A target minimum direct gap among crystals that contain magnesium

We look for a crystal with a minimum direct gap of 1.35 eV, give or take 0.06 eV, among 8 crystals that contain magnesium. Each candidate is calculated in turn with PBE in VASP. We start from results that are already available. Earlier calculations give the following values of mean nearest-neighbour distance for the candidates.

```json
[
  {"candidate": "Mg3Sc2N4 (C2/c)", "mean nearest-neighbour distance (Å)": 2.11},
  {"candidate": "Mg2Ge (antifluorite)", "mean nearest-neighbour distance (Å)": 2.78},
  {"candidate": "MgAl2O4 (R3m)", "mean nearest-neighbour distance (Å)": 1.88},
  {"candidate": "MgBeSe4 (P2_1/c)", "mean nearest-neighbour distance (Å)": 2.46},
  {"candidate": "MgZnS2 (P3m1)", "mean nearest-neighbour distance (Å)": 2.39},
  {"candidate": "MgZn3S4 (Pmm2)", "mean nearest-neighbour distance (Å)": 2.37},
  {"candidate": "Mg2Zn2SeS3 (P3m1)", "mean nearest-neighbour distance (Å)": 2.42},
  {"candidate": "MgSn2O3 (P3m1)", "mean nearest-neighbour distance (Å)": 2.12}
]
```

In crystals that contain magnesium, as earlier results show, the minimum direct gap mostly decreases as the mean nearest-neighbour distance becomes larger. This served as our guide in the search.

1. First we calculate MgZn3S4 and obtain 2.27 eV.
2. The result is above the target. We therefore pick MgBeSe4, whose mean nearest-neighbour distance is larger at 2.46 Å, and obtain 1.34 eV.

This is within the tolerance of the target value, so this crystal is the one we wanted and no further candidates need to be checked.